LiBiO3 (R-3c): matching a target density by adjusting the pressure

Our aim is a density of 7.665 g/cm³ for LiBiO3 (R-3c), within 0.040 g/cm³. The setting to vary is the pressure, and each run is a PBEsol calculation in the unnamed plane-wave code. Runs can be done at 0, 2, 4 and 8 GPa, but not at any setting in between or beyond.

A first calculation at 0 GPa yields 7.335 g/cm³. The current result is too low. Given that pressure raises the density, the setting 4 GPa is the sensible next step, and it yields 7.576 g/cm³.

That moved in the right direction without getting there, so we go on to 8 GPa and get 7.790 g/cm³. None of the available settings works. The target of 7.665 g/cm³ falls between the results for the neighbours 4 GPa and 8 GPa, and both miss by more than the tolerance. Of the two, 4 GPa comes closest with 7.576 g/cm³. A straight line between the results suggests about 5.7 GPa.